### Mg3ZnSe4 (Cm): solving for the share of Se replaced by S at a wanted mean nearest-neighbour distance

Calculations with r2SCAN in VASP were used to find the share of Se replaced by S at which the mean nearest-neighbour distance of Mg3ZnSe4 (Cm) is 2.434 Å, within 0.006 Å. The setting can only take the values 0, 25, 50, 75 and 100 %.

At 75 % the result is 2.407 Å. Too low. With a single point the direction is unknown, so a second run at 25 %: 2.466 Å. A straight-line estimate through the last two runs gives about 52 %. Running the nearest setting, 50 %, yields 2.433 Å. That is close enough to 2.434 Å to be within the tolerance, so no further runs are needed.